Which of 9 crystals of space group C2/c has a minimum direct gap of 2.41 eV, within 0.20 eV? We calculate the minimum direct gap with PBE0@PBE in GPAW 26.7.0, one candidate after another. Before these calculations, the crystal structures are relaxed with r2SCAN. For all candidates, the mean atomic mass is known in advance, as the following table shows.

```
candidate  mean atomic mass (u)
CaC2                      21.37
NaMgAlO3                  20.38
KSbS2                     56.24
Al4CdO7                   27.69
Sr3Si2P4                  49.21
Al2Si2O7                  20.19
YTaO4                     55.64
CaZnSi2O6                 25.76
YIn2N3                    60.09
```

For crystals of space group C2/c, earlier results link a higher mean atomic mass to a mostly smaller minimum direct gap, and the search relies on this link.

For the first candidate, CaZnSi2O6, the calculation yields 7.26 eV.

The result is too high. A higher mean atomic mass points to KSbS2, with 56.24 u, and the calculation gives 3.00 eV.

To bring the result down, we take a crystal with a higher mean atomic mass, namely YIn2N3 at 60.09 u. Its result is 2.58 eV.

This crystal meets the target of 2.41 eV, and the search stops.